Our candidates are 10 crystals that contain tungsten. The goal is a formation energy of −0.710 eV/atom, within 0.070 eV/atom. Each calculation uses LDA in VASP and covers one crystal.

The table below lists the mean nearest-neighbour distance for every candidate, taken from earlier calculations.

<table>
<tr><th>candidate</th><th>structure</th><th>mean nearest-neighbour distance (Å)</th></tr>
<tr><td>Ti3WN4</td><td>P-3m1</td><td>2.1152</td></tr>
<tr><td>ZrHfV2W2</td><td>Pmma</td><td>2.7350</td></tr>
<tr><td>NbWS4</td><td>P-6m2</td><td>2.4186</td></tr>
<tr><td>AgPtW3Mo3</td><td>Pmmm</td><td>2.7660</td></tr>
<tr><td>TaW2Mo2</td><td>I4/mmm</td><td>2.7099</td></tr>
<tr><td>WTeSe</td><td>P6_3mc</td><td>2.5824</td></tr>
<tr><td>Cs4WSeO6</td><td>P3</td><td>2.1623</td></tr>
<tr><td>WSe2</td><td>Pmn2_1</td><td>2.5256</td></tr>
<tr><td>NbV2WO8</td><td>Cmmm</td><td>1.9233</td></tr>
<tr><td>Zr2TiWSi4</td><td>Pm</td><td>2.5061</td></tr>
</table>

Earlier results for crystals that contain tungsten link the two properties: a larger mean nearest-neighbour distance mostly comes with a higher formation energy. This holds for crystals that contain tungsten, and we use it to guide the choice. Our first calculation is for Cs4WSeO6. It gives −1.870 eV/atom. We are below the target. So we look for a larger mean nearest-neighbour distance. WSe2, at 2.5256 Å, gives −0.494 eV/atom. Draw a straight line through the last two results. It reaches the target near a mean nearest-neighbour distance of 2.4686 Å. The closest remaining candidate is Zr2TiWSi4 (2.5061 Å), and it gives −0.685 eV/atom. The search is over after three runs: this crystal is the one we were looking for.